## Which of the crystals of two elements has the band gap we want

Among 11 crystals of two elements, is there one whose band gap comes to 3.698 eV, within 0.200 eV? The band gap of each candidate is worked out in turn, using TASK in GPAW. The crystal structures had already been relaxed with PBE before these calculations were made. The candidates and their known values of mean atomic mass are these:

| candidate | structure | mean atomic mass (u) |
|---|---|---|
| ZrO2 | Pbcn | 41.1 |
| ZnSe | zinc blende | 72.2 |
| ZnS | P6_3mc | 48.7 |
| PbF2 | fluorite | 81.7 |
| AlAs | zinc blende | 51.0 |
| GaN | zinc blende | 41.9 |
| InAs | zinc blende | 94.9 |
| Al2S3 | R-3c | 30.0 |
| SiSn | C2/c | 73.4 |
| CaS | P6_3/mmc | 36.1 |
| BeTe2 | Pa-3 | 88.1 |

Earlier results for crystals of two elements show that those with a higher mean atomic mass mostly have a smaller band gap, which helps to guide the choice. We start with BeTe2, which gives 0.272 eV. To bring the value up, the next choice has a lower mean atomic mass: ZnS, at 48.7 u, giving 3.721 eV. This crystal is the one the search set out to find.